Using SevenNet-0+D3(BJ) in SevenNet 0.13.0, we searched for the biaxial strain in the (001) plane at which GaN (rock salt) has a density of 7.37 g/cm³, within 0.01 g/cm³. Only -4.5, -3, -1.5 and 0 % are available as settings for the runs.

At 0 %, the result is 7.25 g/cm³. The current result is too low. Because stretching a crystal usually lowers its density, the search moved to -3 %, which gave 7.37 g/cm³. This meets the target within the tolerance. The search required two runs.